Goal: among 11 films that contain aluminium, find one with a minimum direct gap of 2.95 eV (tolerance 0.08 eV). Each candidate is calculated separately in VASP at the r2SCAN level.

From previous calculations, the mean nearest-neighbour distance of each candidate is listed below.

```
candidate          crystal structure    film  mean nearest-neighbour distance (Å)
AlGaSbAs(11-20)                  R3m   6.3 Å                               2.4947
AlAs(11-20)                 wurtzite  18.0 Å                               2.4375
Al2GaInSb4(010)                   Cm   8.8 Å                               2.6774
Al2AsN(010)                       Cm   3.6 Å                               1.9454
Al3GaBiAs3(11-20)                R3m   4.1 Å                               2.4327
ScAlO3(11-20)                    R3c  10.1 Å                               1.8958
Sc4AlN5(010)                    Immm   6.7 Å                               2.1597
AlBN2(11-20)                    P3m1   7.1 Å                               1.5892
YAl2GaN4(010)                   C2/m   6.1 Å                               1.9011
Sc3AlN4(11-20)                  R-3m   6.2 Å                               2.0002
Al2GaSbAs2(100)                I-4m2   8.4 Å                               2.4783
```

For films that contain aluminium, earlier results link a larger mean nearest-neighbour distance with a smaller minimum direct gap in most cases. Candidates are picked with this in mind.

1. First candidate: Sc3AlN4(11-20), with a minimum direct gap of 1.86 eV.
2. The result lies below the target. The next candidate therefore has a smaller mean nearest-neighbour distance: AlBN2(11-20), at 1.5892 Å, which gives 2.97 eV.

That matches. Search done after two runs.